The aim is to find, among 13 crystals of space group P6/mmm that contain gallium, one with a formation energy of −0.655 eV/atom, within 0.030 eV/atom. Candidates are calculated one by one with PBE in VASP. For every candidate the mean atomic mass is known in advance:

| candidate | mean atomic mass (u) |
|---|---|
| MgGa6Co6 | 61 |
| TmGa2Ni3 | 81 |
| TbGa2Co3 | 79 |
| TbGaCo4 | 77 |
| SmGa2Co3 | 78 |
| LaYGa4Rh6 | 94 |
| MgMn6Ga2Sn4 | 74 |
| GaC6 | 20 |
| YGa3Ni2 | 69 |
| HoGa2Co3 | 80 |
| YGa2Co3 | 68 |
| BaGa9Ni2 | 74 |
| NdGaCo4 | 75 |

Among crystals of space group P6/mmm that contain gallium, a higher mean atomic mass has mostly gone with a lower formation energy in earlier results. The choice follows this trend. First: YGa2Co3. Result: −0.370 eV/atom. Above the target. LaYGa4Rh6 has a higher mean atomic mass, 94 u, and gives −0.775 eV/atom. A linear estimate from the last two results gives a mean atomic mass of about 86 u. The closest remaining candidate is TmGa2Ni3, with 81 u. It gives −0.554 eV/atom. The search ends here without a match. Going by the results so far and the search rule, the wanted crystal should have a mean atomic mass between 81 u and 94 u. None of the untried candidates falls in that range. The closest result was that of TmGa2Ni3, at −0.554 eV/atom.